We have 16 crystals of space group R3m and want one with a density of 1.4 g/cm³, allowing 0.1 g/cm³. Calculations with SevenNet-0 in SevenNet are made for one candidate at a time. Before any calculation, we already know the mean atomic mass of each candidate, as listed below.

| candidate | mean atomic mass (u) |
|---|---|
| GaCdAsS | 72.28 |
| GaIn3Sb2P2 | 89.96 |
| Cd5Te4S | 110.45 |
| CsRbCl2O6 | 38.53 |
| Al7As6P | 47.81 |
| MgZnAl3GaO8 | 26.31 |
| GaAlSb2 | 85.06 |
| Li2HN | 7.22 |
| BaZrO2 | 65.14 |
| LiGaS2 | 35.20 |
| Si6Ge | 34.45 |
| AlGaSbP | 62.36 |
| Ga2Cd3O6 | 52.06 |
| Zn2TeS | 72.60 |
| Ga3SbP4 | 56.85 |
| TiMoN | 52.61 |

We let earlier results for crystals of space group R3m guide the choice. In those, a higher mean atomic mass mostly came with a higher density. First we calculate Al7As6P and find 3.4 g/cm³. The value lies above the target. Moving to a lower mean atomic mass, we calculate Li2HN, whose mean atomic mass is 7.22 u, and get 1.4 g/cm³. This crystal meets the requirement, which completes the search.